The question is at which strain along [001] under uniaxial stress the minimum direct gap of CsPH2O4 (P2_1/m) reaches 6.112 eV, within 0.005 eV. This can be answered with calculations using r2SCAN+D3(BJ) in VASP 6.6.1. The atomic positions and cell shapes were taken from a prior r2SCAN relaxation. Only the following settings can be run: -4.5, -3, -1.5 and 0 %.

The first run, at -3 %, gives 6.147 eV. The value is above the target. With only one point the direction is unknown, so I tried -4.5 % next, which gives 6.177 eV. Drawing a straight line through the last two points puts the target near -1.2 %. I used -1.5 %, the closest available setting, and got 6.112 eV. That counts as a match for the target, and the search is finished after three runs.